We now ask at which share of P replaced by As the lattice parameter c of Cd2SiGeP4 (I-4) reaches 10.939 Å, to within 0.020 Å, and we answer this with calculations using r2SCAN in the unnamed plane-wave code. In answering this, we are restricted to the settings at which a run can be made, namely 0, 25, 50, 75 and 100 %.

We begin at 50 %, where the calculation yields 10.892 Å. That lies below the target. With only one run we do not yet know which way to move, so we add a run at 100 %, which yields 11.118 Å. The target now lies between the results at 50 % and 100 %, so we try 75 %, which lies between them. It gives 10.996 Å. The target of 10.939 Å falls between the results for 50 % and 75 %, two adjacent settings, and neither is close enough to count. We therefore report the closer one, 50 %, with 10.892 Å, and note that a linear estimate puts the target at about 61 %.